The biaxial strain in the (0001) plane at which SrRu2O6 (P-31m) has a density of 5.346 g/cm³ (tolerance 0.008 g/cm³) is determined from a series of HSE06 calculations with VASP 6.6.1. Calculations are available only at -4.5, -3, -1.5 and 0 %.

At 0 %, the calculation yields 5.236 g/cm³. It is known that stretching a crystal usually lowers its density. As the value so far is too low, the search continued with −1.5 %. The result was 5.290 g/cm³. A straight line through the last two runs reaches the target at about −3.1 %. The nearest available setting is −3 %, which gives 5.344 g/cm³. This satisfies the tolerance for the target value 5.346 g/cm³, and the search ends after three runs.

Runs are tabulated below in the sequence in which they were performed.

```
strain (%)  density (g/cm³)
0                     5.236
−1.5                  5.290
−3                    5.344
```